### Search over strain along [100] under uniaxial stress for a chosen minimum direct gap of LuScTa2O8 (Cm)

The aim is to find the strain along [100] under uniaxial stress that brings the minimum direct gap of LuScTa2O8 (Cm) to 4.39 eV, with a tolerance of 0.01 eV. Runs were done with r2SCAN in VASP. Only a fixed set of settings can be used for the runs, namely -3, -2, -1 and 0 %.

A first calculation was made at 0 %, giving 4.57 eV.

A result that is too high at the edge of the range leaves only one direction open. Accordingly, -1 % was chosen next, giving 4.51 eV.

A linear estimate from the last two runs puts the target at about -3.0 %. The closest setting available, -3 %, was used and gives 4.39 eV.

The target of 4.39 eV is thus met within tolerance, and the search stops here.

For reference, the complete set of runs is given below, in the order in which they were performed.

\begin{tabular}{lr}
\hline
strain (\%) & minimum direct gap (eV) \\
\hline
0 & 4.57 \\
-1 & 4.51 \\
-3 & 4.39 \\
\hline
\end{tabular}